### Searching crystals of three elements for a chosen effective electron mass

Here the question is which of 12 crystals of three elements reaches an effective electron mass of 0.59 mₑ, within 0.02 mₑ. The candidates are calculated with PBE in ABINIT, one at a time.

For each candidate, the minimum direct gap is known from earlier calculations:

```
candidate     structure  minimum direct gap (eV)
K2PtBr6           Fm-3m                     1.17
NaLiS      half-Heusler                     3.04
NaAgCl2            P3m1                     2.13
ScBiO3              R3c                     3.20
KInSe2            I-42d                     1.40
ScIn3O6              R3                     2.12
MgZnSe2            P3m1                     1.57
Al4AsP3           P-4m2                     1.53
SiGeO4               C2                     4.21
Sc2AlN3           P-3m1                     1.87
K2SnBr6           Fm-3m                     1.16
LiTaO3              R-3                     4.49
```

Earlier results for crystals of three elements show that those with a larger minimum direct gap mostly have a larger effective electron mass, and this guides the choice of candidates.

Our first choice is KInSe2, and its effective electron mass turns out to be 0.28 mₑ. Below the target: a larger minimum direct gap is needed, and Sc2AlN3, at 1.87 eV, gives 0.32 mₑ. As the value falls short of the target, a crystal with a larger minimum direct gap is chosen next. This is NaAgCl2, at 2.13 eV, and the result is 0.40 mₑ. Joining the last two results with a straight line points to a minimum direct gap near 2.75 eV. The closest remaining candidate is NaLiS, at 3.04 eV, which yields 0.33 mₑ. The result for NaLiS moved away from the target, against the rule of thumb. So the minimum direct gap is not all that counts. The search continues. As the value falls short of the target, a crystal with a larger minimum direct gap is chosen next. This is SiGeO4, at 4.21 eV, and the result is 0.60 mₑ. This crystal therefore meets the target, and the search stops after five runs.